Calculations with r2SCAN in the unnamed code were run for NaZr2BiO6 (R3) to find the biaxial strain in the (10-10) plane giving a mean nearest-neighbour distance of 2.1045 Å, within 0.0006 Å. Runs were limited to -2, -1, 0, +1 and +2 %, and the answer was sought among these settings only.

A first run was made at 0 %. It gave 2.1159 Å.

Because stretching a crystal usually moves its atoms apart, a value that was too high pointed towards −2 %. The run at −2 % gave 2.1049 Å. This was close enough to the target, and we stopped the search at that point.